We looked for the biaxial strain in the (0001) plane at which the volume per atom of Y (hcp) comes to 32.7 Å³, allowing a tolerance of 0.1 Å³. Each run used MEAM in LAMMPS. Bear in mind that we can only look at -1.2, 0, +1.2 and +2.4 %, since those are the settings for which runs can be done here.

At 0 %, the starting point, the result is 33.2 Å³. The value so far is too high. Since stretching a crystal usually gives it more volume, the next setting to try is -1.2 %, which gives 32.7 Å³. That is close enough to the target of 32.7 Å³, and the search ends.